The question for this part of the work was at what biaxial strain in the (001) plane the strain normal to the plane of GaAlN2 (P-4m2) comes to 2.062 %, within 0.200 %. We answered it with PBEsol calculations in the unnamed code. Our runs are restricted to -2, -1, +1 and +2 %, which means any answer must come from among these points.

At +1 %, the first calculation returned -1.134 %. The value obtained so far was too low, and since a crystal that is stretched in a plane usually gets thinner across it, the search moved to -1 %, which gave 1.093 %. A linear estimate from the latest two points places the target at roughly -1.9 %, and the run at the nearest setting, -2 %, returned 2.148 %. That is close enough to the target of 2.062 %, and no further runs were needed.

The following table gathers the runs covered so far and keeps them in the order in which they were done.

```
strain (%),normal strain (%)
1,-1.134
-1,1.093
-2,2.148
```